Finding the biaxial strain in its plane that gives WMo3S8 (single layer) a target band gap

We look for the biaxial strain in its plane at which WMo3S8 (single layer) has a band gap of 1.31 eV, within 0.03 eV, and run PBE calculations in GPAW 26.7.0 to find it. For this question, the data set offers runs at 0, +0.8, +1.6 and +3.2 % and nowhere else.

At 0 %, the first calculation yields 1.67 eV. A value that is too high at the outermost setting leaves only one direction open. The search therefore tries +0.8 % next and obtains 1.50 eV. A linear estimate from the last two runs puts the target near +1.69 %. We run at +1.6 %, the closest setting available, and obtain 1.32 eV. That matches the target of 1.31 eV within the tolerance, and the search ends after three runs.